# Which of the crystals that contain antimony has the desired effective hole mass

This section searches 10 crystals that contain antimony for one with an effective hole mass of 1.68 mₑ, to within 0.06 mₑ. Candidates are calculated one at a time with LDA in SIESTA 5.4.2.

For each candidate, the band gap is already known from earlier calculations. These values are listed below.

```
candidate           band gap (eV)
NaSbN2 (R-3m)                1.49
InBi2SbS6 (R3m)              0.40
Al4SbAsP2 (Cm)               0.74
Ga2Sb2As3P (Pm)              0.61
Na2LiSb (P6_3mc)             0.86
Sb2CO5 (Imm2)                0.96
GeSb2O6 (P-31m)              1.23
MgZnSi2Sb2As2 (C2)           0.44
Bi3SbBr4O4 (I4mm)            1.52
Al3GaSb3As (Cm)              0.47
```

Among crystals that contain antimony, earlier results show that those with a larger band gap mostly also have a larger effective hole mass. This trend guided the choice of candidates. As a starting point, Sb2CO5 is calculated, giving an effective hole mass of 1.30 mₑ. As this is below the target, the next candidate is NaSbN2, whose band gap of 1.49 eV is larger. Its calculation yields 1.66 mₑ. This meets the target: NaSbN2 has a value of 1.66 mₑ, close enough to 1.68 mₑ, found after two runs.